**Finding a crystal with a given mean nearest-neighbour distance among crystals that contain niobium**

The task is to find, among 14 crystals that contain niobium, a crystal with a mean nearest-neighbour distance of 2.5148 Å. The tolerance is 0.0300 Å. The calculations use PBEsol in VASP, one candidate at a time.

The following table gives one known value per candidate, the mean atomic mass.

```
candidate      structure  mean atomic mass (u)
Nb3Al4Co3Cu2        C222                 57.54
SrCaLi4Nb4O14       Amm2                 31.29
TiNbPb2O6            R3m                 65.12
Zr2NbVO8            Cmm2                 37.86
TiTaNb5N7             Cm                 56.53
NbVB4               Immm                 31.18
NbMo3O8             C2/m                 42.40
Ta3Nb5P8            P3m1                 78.45
NbPt2Mo             Pmm2                144.75
LaNbSe4            P-4m2                 91.28
Ta3Nb5N8            P3m1                 69.96
Nb7Fe6              R-3m                 75.80
Zr4Nb3N7            C2/m                 52.98
Ta3NbN4             Imm2                 86.47
```

Earlier results for crystals that contain niobium show a pattern. Those with a higher mean atomic mass mostly have a larger mean nearest-neighbour distance. This guides our choice among them.

The first crystal tried is NbPt2Mo. The result is 2.7476 Å.

The value lies above the target. So the next candidate should have a lower mean atomic mass. We take LaNbSe4, whose mean atomic mass is 91.28 u. The result is 2.7506 Å.

The value for LaNbSe4 went away from the target. This contradicts the rule of thumb. The mean atomic mass is only part of the picture. The search goes on from here. Since the result is too high, the next candidate has a lower mean atomic mass. It is TiNbPb2O6, whose mean atomic mass is 65.12 u. The calculation gives 2.1215 Å.

By a straight line through the last two results, the target lies near a mean atomic mass of 81.47 u. We take Ta3Nb5P8, whose mean atomic mass of 78.45 u is closest among those left. It gives 2.5209 Å.

This crystal meets the target within the tolerance. No further candidates are needed.